Target for this search: a lattice parameter a of 3.069 Å for Ti6AlSiC4 (P-6m2), within 0.002 Å, set by choosing the pressure. The runs are done with MACE-MPA-0 in MACE. At present, the calculations can be carried out at 0, 2, 4 and 8 GPa only.

At 4 GPa, the first result is 3.051 Å.

So far the result is too low. It is known that pressure usually shortens the lattice parameters. Following this, the search moves to 0 GPa and obtains 3.069 Å.

The search is complete after two runs, since the value meets the tolerance.